The task is to find the biaxial strain in the (001) plane at which the minimum direct gap of Sr2TaAlO6 (P4/mmm) reaches 1.71 eV, within 0.01 eV. RPBE calculations in SIESTA 5.4.2 provide the answer. These calculations use structures previously relaxed with PBEsol. The available runs cover -2, -1, 0, +1 and +2 % and no settings in between.

The search begins at -2 %, which gives 1.78 eV. The search opens at the extreme end of the range, and the result there is too high. That leaves settings on one side only. We run -1 % next and obtain 1.74 eV.

The straight line through the two latest runs hits the target at about -0.2 %. We take 0 %, the nearest setting, and obtain 1.71 eV. This lies within the tolerance around the target of 1.71 eV, so the search stops after three runs.

The runs described above appear below in chronological order.

| strain (%) | minimum direct gap (eV) |
|---|---|
| -2 | 1.78 |
| -1 | 1.74 |
| 0 | 1.71 |